Sought is the biaxial strain in the (001) plane at which ZrCuSiAs (P4/nmm) has a strain normal to the plane of 1.958 % (within 0.200 %). Calculations with PET-OMAD-S in UPET are used for this. Runs can be performed at the following settings only: -2, -1, +1 and +2 %.

The search is started at -1 %, where 0.969 % results. Because a crystal that is stretched in a plane usually gets thinner across it, a value that is too low indicates on which side the next setting should lie. The setting -2 % was taken and yielded 1.933 %. Since the tolerance is satisfied, the search stops at this point, after two runs.